At which biaxial strain in the (001) plane does the minimum direct gap of WMoO6 (Amm2) reach 1.90 eV, within 0.02 eV? We answer this with a series of r2SCAN calculations in the unnamed code. Before these calculations, the structures had been relaxed with PBEsol. Only the settings -1.6, -0.8, 0, +0.8 and +1.6 % were available for the calculations, and any answer must be drawn from them.

At +0.8 %, the initial run gives 1.66 eV. The value is too low. Because one run cannot indicate the direction, a second one at 0 % is needed, and it gives 1.73 eV. Drawing a straight line through the last two results places the target near −1.94 %. The run at −1.6 %, the nearest possible setting, gives 1.91 eV. The value is therefore acceptable, and the search concludes after three runs in total.